The question is which pressure gives MnCoNi6 (R-3m) a maximum atomic spin moment of 2.981 μB, with a tolerance of 0.010 μB. PBEsol calculations in VASP settle it. Runs are restricted to 0, 4, 8 and 16 GPa, and the search is confined to these settings.

First, 0 GPa: the run gives 3.114 μB. The first run used the setting at one end of the range, and its result was too high. Only settings on one side remain, so the next run used 8 GPa, which gave 2.983 μB. This is within the tolerance. The search is complete after two runs.